# MgZnGe2O6 (R3): reaching a target volume per atom by varying the biaxial strain in the (0001) plane

Target: a volume per atom of 10.030 Å³ for MgZnGe2O6 (R3), within 0.030 Å³. The biaxial strain in the (0001) plane is varied. Runs use rigid-ion Morse in LAMMPS. Runs are available only at 0, +1.5, +3 and +4.5 %.

Run 1 at +4.5 % gives 10.478 Å³.

The value so far is too high. Since stretching a crystal usually gives it more volume, the next setting is +1.5 %. It gives 10.038 Å³.

This meets the target of 10.030 Å³. No further runs.